# Setting the mean nearest-neighbour distance of TiPtIr2Si4 (Pm) through the strain along [001] under uniaxial stress

Here is the question. At which strain along [001] under uniaxial stress does the mean nearest-neighbour distance of TiPtIr2Si4 (Pm) reach 2.4331 Å, within 0.0004 Å? We answer it with PET-MAD-S 1.6 calculations in UPET 0.3.1. There are runs at -3, -1.5, 0, +1.5 and +3 %. Those are the only settings we can use.

First try: 0 %. That gives 2.4308 Å.

The value came out too low. What we know is that stretching a crystal usually moves its atoms apart. So +1.5 % is the sensible next step. It gives 2.4333 Å. That meets the target. At +1.5 % the value is 2.4333 Å. It took two runs.